Using LAK in VASP, I searched for the biaxial strain in the (001) plane at which the calculated minimum direct gap of SnPb4Se5 (I4/mmm) equals 0.63 eV to within 0.02 eV. Calculations can be carried out only at the following settings: -2, -1, 0, +1 and +2 %.

I started the search at 0 %, which gave 0.72 eV.

With the result above the target and no direction yet known, I tried −2 % next, which gave 0.58 eV.

From a linear estimate through the last two points, the target should lie at roughly −1.3 %. I chose −1 % as the nearest available setting, which gave 0.66 eV.

For the adjacent settings −2 % and −1 %, the results enclose 0.63 eV but remain outside the tolerance. I found the closest agreement for −1 %, with 0.66 eV. Linear interpolation between −2 % and −1 % suggests that the target corresponds to about −1.4 %.